### Strain along [0001] under uniaxial stress needed for a chosen mean nearest-neighbour distance in GaInCu2O4 (P-6m2)

We looked for the strain along [0001] under uniaxial stress at which the mean nearest-neighbour distance of GaInCu2O4 (P-6m2) comes to 1.9431 Å, allowing a tolerance of 0.0010 Å. Each run used PBE in VASP. Bear in mind that we can only look at -0.75, 0, +0.75 and +1.5 %, since those are the settings for which runs can be done here.

The search begins at 0 %, which gives 1.9272 Å. The value so far is too low. Since stretching a crystal usually moves its atoms apart, the next setting to try is +1.5 %, which gives 1.9424 Å. That meets the target within the tolerance, which ends the search after two runs.